We want the biaxial strain in the (0001) plane at which SiGe2Sn (R3m) has a strain normal to the plane of 1.40 %, within 0.30 %. To find it, runs are made with SevenNet-l3i5 in SevenNet 0.13.0. Only the settings -3, -1.5, +1.5 and +3 % are available for calculation.

The search starts at +1.5 %. The result there is -1.34 %. So far the result is too low. Given that a crystal that is stretched in a plane usually gets thinner across it, the setting on the side indicated is -3 %, and it yields 2.79 %. Drawing a straight line through the last two results, we expect the target at about -1.5 %. The nearest setting we can use is -1.5 %. It gives 1.37 %. The value lies inside the tolerance, so the search finishes with three runs.

The table below lists every run described above, in the order in which it was carried out.

```
strain (%)  normal strain (%)
1.5                     -1.34
-3                       2.79
-1.5                     1.37
```